Control of the band gap of SiO2 (P6_322) through the biaxial strain in the (10-10) plane

Using GLLB-SC in GPAW, we searched for the biaxial strain in the (10-10) plane at which SiO2 (P6_322) has a band gap of 9.795 eV, within 0.009 eV. The crystal structures had been relaxed beforehand with PBE. Only -1.2, 0, +1.2 and +2.4 % are available as settings for the runs.

The first run, at 0 %, gives 9.847 eV. The value exceeds the target. A second run at +2.4 % gives 9.679 eV. A straight line through the last two runs reaches the target at about +0.7 %. The nearest available setting is +1.2 %, which gives 9.789 eV. This lies within the tolerance, which ends the search after three runs.

All runs described above are collected in the following table, in order.

```
strain (%)  band gap (eV)
0                   9.847
2.4                 9.679
1.2                 9.789
```